# Finding the strain along [111] under uniaxial stress at which Si (diamond) reaches a target mean nearest-neighbour distance

Calculations with modified Tersoff in LAMMPS are used to determine the strain along [111] under uniaxial stress at which the mean nearest-neighbour distance of Si (diamond) equals 2.3446 Å, within a tolerance of 0.0030 Å. Runs are available at -2, -1, 0, +1 and +2 % and at no other settings.

We begin at 0 % and obtain 2.3528 Å.

The value obtained so far is too high. Since stretching a crystal usually moves its atoms apart, the next run uses -2 %, which gives 2.3255 Å.

A linear estimate from the last two runs places the target near -0.6 %. We therefore run at -1 %, the closest setting available, and obtain 2.3387 Å.

Although the target of 2.3446 Å lies between the results for -1 % and 0 %, which are adjacent among the available settings, neither is close enough. Setting -1 % comes closest, with 2.3387 Å. Interpolating linearly, the target would be reached at about -0.6 %.